**Finding the pressure that gives BaSrTi2O6 (Fm-3m) a chosen density**

The aim is to set the pressure so that BaSrTi2O6 (Fm-3m) reaches a density of 5.522 g/cm³, to within 0.010 g/cm³. Calculations with SevenNet-l3i5 in SevenNet are used for this. Bear in mind that the runs are limited to 0, 2.5, 5 and 7.5 GPa.

We start at 0 GPa. The result is 5.442 g/cm³. The result so far is too low. Physics gives a guide here: pressure raises the density. Following it, we choose 5 GPa and obtain 5.600 g/cm³. A straight line through the last two runs reaches the target at about 2.5 GPa. The nearest setting available is 2.5 GPa. It gives 5.523 g/cm³. That is close enough to 5.522 g/cm³. The search stops after three runs.